# Tuning the band gap of Sr2ZrSnO6 (P4/m) by biaxial strain in the (110) plane

Search for the biaxial strain in the (110) plane that brings the band gap of Sr2ZrSnO6 (P4/m) to 5.11 eV, within 0.01 eV, using HSE06@PBE calculations in GPAW. The crystal structures used here come from relaxations done with PBEsol. The available settings are -1, -0.5, 0, +0.5 and +1 %. No runs are possible between or beyond them.

Began at -1 % and got 5.32 eV.

An end setting was used first and its value is too high. Only one side is left to search, and -0.5 % comes next, with 5.25 eV.

From a linear estimate the target lies at about +0.50 %. The run at +0.5 %, as near as is available, gives 5.11 eV.

This is close enough to 5.11 eV, so the search ends here, after three runs.